**Finding a crystal with the wanted effective hole mass among crystals of two elements**

Among 11 crystals of two elements, I wanted one with an effective hole mass of 0.499 mₑ, to within 0.050 mₑ. The effective hole mass was calculated with optB86b-vdW in VASP for one candidate at a time.

The table below gives the minimum direct gap of each candidate, taken from earlier calculations.

| candidate | minimum direct gap (eV) |
|---|---|
| SnO2 (rutile) | 0.81 |
| WS2 (P6_3/mmc) | 1.81 |
| SrS (rock salt) | 2.89 |
| GeC (P6_3/mmc) | 1.28 |
| TiO2 (I4_1/amd) | 2.40 |
| GeC (R-3m) | 1.50 |
| CO2 (Cmce) | 7.01 |
| Si5Sn (Imm2) | 0.57 |
| SiO2 (rutile) | 5.31 |
| ZnTe (zinc blende) | 1.11 |
| SiC (P6_3/mmc) | 1.61 |

Earlier results for crystals of two elements show that those with a larger minimum direct gap mostly have a larger effective hole mass. I used this to guide the choice.

The search starts at SiO2, whose effective hole mass is 1.254 mₑ. Too high. I moved to SrS, whose minimum direct gap is smaller at 2.89 eV, and got 0.521 mₑ. This is the crystal I was looking for, so the search ends here.